The in-plane stress of LuTiClO3 (C2/m) as a function of biaxial strain in the (010) plane

At which biaxial strain in the (010) plane does the in-plane stress of LuTiClO3 (C2/m) come to 2.41 GPa, within 0.20 GPa? I answered this with PET-MAD-S 1.6 calculations in UPET. The settings are limited to -1.6, -0.8, +0.8 and +1.6 %, so any run has to use one of them.

My first run was at -0.8 %. It gave -1.26 GPa. The current value is too low. More stretching needs more tensile stress, so I chose +1.6 % as the next setting. It gave 2.32 GPa. Since this lies within the tolerance, no further runs were needed. The search took two runs in total.